At which biaxial strain in the (001) plane does the volume per atom of ZrHfNb2O8 (Pmm2) come to 10.546 Å³, within 0.010 Å³? This is determined by calculations with PBEsol in VASP 6.6.1. Runs can only be made at the following settings: -1, -0.5, 0, +0.5 and +1 %.

The first run, at 0 %, gives 10.611 Å³. The result so far is too high, and stretching a crystal usually gives it more volume. On that basis the search continues with −0.5 %, which returns 10.541 Å³. This agrees with the target within tolerance, which ends the search.